The aim is to find the share of O replaced by Te at which the lattice parameter a of Li2O (antifluorite) reaches 5.1119 Å, to within 0.1000 Å. This is answered with PET-MAD-S 1.6 calculations in UPET 0.3.1. It should be borne in mind that the workflow permits runs at 0, 25, 75 and 100 % alone.

Starting at 0 % yields 4.5726 Å.

The first run was made at one end of the range of settings, and its value came out too low. Only settings on one side of it therefore remain, so 25 % was run next, giving 5.1653 Å. This falls within tolerance, so the search is complete after two runs.